Aim: the share of As replaced by P that brings the lattice parameter a of Ga7Sb3As4 (R3) to 11.0524 Å, within 0.0100 Å. Method: PBE in the unnamed code. My calculations are restricted to the settings 0, 25, 50, 75 and 100 %, so I cannot evaluate any value in between.

I start at 100 %. The result is 10.8416 Å. Because the starting setting was already at the edge of the range and its result was too low, the search can only move in one direction. I take 75 % and obtain 10.9080 Å. From a straight line through the last two results, I expect the target near 21 %. At 25 %, the nearest setting I can use, the result is 11.0462 Å. With this the target is met, and I close the search after three runs.